# The density of TiCrC2 (R-3m) as a function of strain along [0001] under uniaxial stress, with a search for a target value

The question is which strain along [0001] under uniaxial stress brings the density of TiCrC2 (R-3m) to 5.863 g/cm³ within 0.005 g/cm³. I calculate this with PBEsol in the unnamed code. Only the settings -3.6, -2.4, -1.2 and 0 % can be calculated here.

The first run, at 0 %, gives 5.756 g/cm³. The last result was too low. Since stretching a crystal usually lowers its density, the target lies toward −1.2 %, and that run gave 5.792 g/cm³. A linear estimate gives about −3.6 %. The nearest setting to that is −3.6 %, where the result is 5.860 g/cm³. This result is within the tolerance, which ends the search after three runs.

I collect the runs from this section in the following table, in chronological order.

| strain (%) | density (g/cm³) |
|---|---|
| 0 | 5.756 |
| −1.2 | 5.792 |
| −3.6 | 5.860 |